Selection of a crystal with a target lattice parameter a from crystals of space group Immm that contain nitrogen

The question addressed here is which of 8 crystals of space group Immm that contain nitrogen has a lattice parameter a of 3.1539 Å, within 0.0070 Å. The lattice parameter a is calculated with PET-OMAD-S in UPET, one candidate at a time. Prior to the search, the mean atomic mass of each candidate is known. These values are given below.

```
candidate  mean atomic mass (u)
Zr2Nb3CN4                    53
Ti2Nb3CN4                    44
Sc2GaN3                      34
YIn2N3                       60
Hf2Nb3CN4                    70
Ti4VCN4                      31
ZrTi4N5                      35
Zr4HfN5                      61
```

For crystals of space group Immm that contain nitrogen, earlier results indicate that the lattice parameter a is mostly larger where the mean atomic mass is higher. The choice of the next candidate follows this.

Starting with Zr4HfN5, the calculation gives a lattice parameter a of 3.2081 Å.

With the value too high, Zr2Nb3CN4 is chosen next for its lower mean atomic mass of 53 u. Its result is 3.1517 Å.

The search is complete, since this crystal meets the target, 3.1539 Å.